# Minimum direct gap of AlP (zinc blende) as a function of pressure

For AlP (zinc blende), the minimum direct gap depends on pressure. Which value gives 4.097 eV, within 0.001 eV? r2SCAN+D3(BJ) calculations in the unnamed code decide. Only a limited set of settings is available. It consists of 0, 1.5, 3 and 6 GPa.

Run one is at 0 GPa. It yields 4.013 eV. At the end of the range, the first run gave a value that is too low. That leaves settings on one side only. Next is 3 GPa, which gives 4.100 eV. Between 0 GPa and 3 GPa the target is crossed. So the next run is at 1.5 GPa. It gives 4.097 eV. The result matches 4.097 eV within the tolerance. We stop here.